## Matching a wanted density of states near the Fermi level within a set of films that contain lanthanum

Which of these 11 films that contain lanthanum has a density of states near the Fermi level of 0.382 states/eV per atom, within 0.040 states/eV per atom? To find out, we calculate the density of states near the Fermi level candidate by candidate, with PBE in VASP. From earlier calculations, the mean nearest-neighbour distance of each candidate is already known. The values are listed below.

```
candidate        crystal structure                     film  mean nearest-neighbour distance (Å)
LaTiSi2(010)                Pmc2_1                   18.9 Å                                2.615
LaNiC2(010)                   Amm2                    6.9 Å                                1.833
La2ZnAu(110)                P4/mmm                    8.0 Å                                3.180
LaAl2Pb2(10-11)              P-3m1                    3.6 Å                                2.955
LaPd2Si2(100)               I4/mmm                    8.6 Å                                2.577
LaMgAlAu(110)                F-43m                   10.2 Å                                2.938
La4BiSb(100)                  I4mm                    7.0 Å                                3.320
LaZn(110)                CsCl type                    5.3 Å                                3.077
La2GeC3(001)                     –  13 Å, Ge at the surface                                1.927
LaAs(110)                rock salt                   10.9 Å                                3.016
LaPd2Sb2(100)               P4/nmm                    9.4 Å                                2.751
```

Among films that contain lanthanum, a larger mean nearest-neighbour distance has mostly gone together with a higher density of states near the Fermi level in earlier results. This helps us decide which candidate to try next. The first candidate is LaTiSi2(010), and its density of states near the Fermi level comes out as 0.845 states/eV per atom. We are above the target, and a crystal with a smaller mean nearest-neighbour distance comes next: La2GeC3(001), at 1.927 Å. Its result is 0.377 states/eV per atom. This crystal is the one we were looking for, so the search ends here.